For Al2AsP (R3m), the thickness of a film with (11-20) faces is varied until the band gap equals 1.901 eV within 0.060 eV. Each run uses HSE06@PBE in GPAW. Structural relaxation was done in advance, with PBEsol. For this search, runs are limited to 3.9, 7.9, 11.8 and 15.8 Å.

The first run, at 3.9 Å, gives 2.859 eV. Because the starting setting lies at the edge of the range and its result is too high, the remaining settings all lie on one side. Of these, 11.8 Å is run next and yields 1.755 eV. Between 3.9 Å and 11.8 Å the value crosses the target. At 7.9 Å the result is 1.908 eV. The result matches 1.901 eV within the tolerance. The search ends here.